# Adjusting the volume per atom of LaTiSi2 (Pmn2_1) by varying the biaxial strain in the (001) plane

Which biaxial strain in the (001) plane brings the volume per atom of LaTiSi2 (Pmn2_1) to 20.04 Å³, within 0.02 Å³, was established by successive PBE calculations with GPAW. Only the settings -0.5, 0, +0.5 and +1 % can be examined, as the runs are restricted to these values.

At 0 %, the initial run yields 19.90 Å³.

Because stretching a crystal usually gives it more volume, a result that is too low points to the side of the range where +1 % lies, and the run at that setting gave 20.17 Å³.

The straight line connecting the two latest results crosses the target at about +0.52 %, and the nearest available choice, +0.5 %, gives 20.03 Å³.

This is close enough to the target of 20.04 Å³, and the search ended after three runs.